Among 14 crystals of two elements, I searched for one with a density of 9.08 g/cm³, within 0.40 g/cm³. The calculations used r2SCAN in VASP 6.6.1, one candidate per run.

For all candidates, the mean atomic mass is known beforehand:

| candidate | structure | mean atomic mass (u) |
|---|---|---|
| TaMo3 | Cmmm | 117 |
| SnSb | P6/mmm | 120 |
| GaSb | P4/mmm | 96 |
| Ta2S5 | C2/m | 75 |
| InAg | P3m1 | 111 |
| Al2Ni | I4/mmm | 38 |
| Ta5Ge3 | I4/mcm | 140 |
| MnAu | CsCl type | 126 |
| YRh | CsCl type | 96 |
| Re3B | Cmcm | 142 |
| CuAg | P4/mmm | 86 |
| NaN3 | I4/mcm | 16 |
| Co7Ni | Pmm2 | 59 |
| TiFe | CsCl type | 52 |

For crystals of two elements, earlier results link the two properties. Those with a higher mean atomic mass mostly have a higher density. I picked candidates on that basis.

1. The first candidate is TiFe. Its density comes out as 6.78 g/cm³.
2. Too low, so I picked Ta2S5, whose mean atomic mass is higher at 75 u. Its result is 4.13 g/cm³.
3. With Ta2S5, the rule of thumb failed. Other factors besides mean atomic mass matter here. With the result below the target, TaMo3 follows, having a mean atomic mass of 117 u, which is higher. Its result is 12.01 g/cm³.
4. The value is too high. Next came GaSb, with a lower mean atomic mass of 96 u. That gives 6.28 g/cm³.
5. The last two results, on a straight line, reach the target at a mean atomic mass near 106 u. Among the candidates left, InAg is nearest with 111 u. It comes out at 8.75 g/cm³.

That settles it, after five runs in total.